We search among 10 crystals of three elements for one whose Fermi velocity equals 5.732 ×10⁵ m/s to within 0.200 ×10⁵ m/s. Each candidate is calculated in turn, using PBEsol+SOC in FLEUR. It should be kept in mind that the geometries come from a prior relaxation with r2SCAN. Each candidate's mean atomic mass, known beforehand, appears in the table that follows.

```
candidate         mean atomic mass (u)
VRuGe (P-6m2)                    74.88
Zr2TiIn (P4/mmm)                 86.28
Zr2TiZn (P4/mmm)                 73.92
TiTaW2 (Heusler)                149.12
RuMoGe (P-6m2)                   89.88
TaWMo2 (P2/m)                   139.17
NbRuGe (P-6m2)                   88.87
TaW2Mo (Heusler)                161.15
TaRuGe (P-6m2)                  118.22
Zr2TiAl (P4/mmm)                 64.32
```

For crystals of three elements, earlier results suggest that the mean atomic mass and the Fermi velocity tend to rise together: a higher mean atomic mass mostly comes with a higher Fermi velocity. This guides the choice of candidates.

The search begins with VRuGe, which yields 3.940 ×10⁵ m/s. Since the value lies below the target, we turn to a crystal with a higher mean atomic mass, namely TaRuGe with 118.22 u, and obtain 5.642 ×10⁵ m/s. This crystal is therefore the one the search was looking for.